### Volume per atom of B2AsN (P-4m2) as a function of biaxial strain in the (001) plane

We sought the biaxial strain in the (001) plane at which the volume per atom of B2AsN (P-4m2) reaches 9.345 Å³ within 0.010 Å³, using LDA calculations in VASP 6.6.1. Calculations are available only at the following settings: 0, +0.5, +1 and +1.5 %.

At 0 %, the calculation gives 9.268 Å³. Because stretching a crystal usually gives it more volume, a value that is too low indicates on which side the target lies. The next run was therefore made at +0.5 % and yielded 9.339 Å³. This agrees with the target of 9.345 Å³ within the tolerance, and the search ends after two runs.